## Finding the strain along [100] under uniaxial stress that gives Ta2Nb2AsP3 (C2) a chosen uniaxial stress

The question here is at which strain along [100] under uniaxial stress the uniaxial stress of Ta2Nb2AsP3 (C2) reaches 6.71 GPa, within 0.80 GPa. I answered it with r2SCAN calculations in VASP. The calculations can only be done at -2, -1, +1 and +2 %.

The first run, at +1 %, gives 3.70 GPa.

So far the result is too low. Since more stretching needs more tensile stress, the next setting should be +2 %. The run with +2 % gives 7.17 GPa.

This value is close enough to 6.71 GPa. No further runs are needed.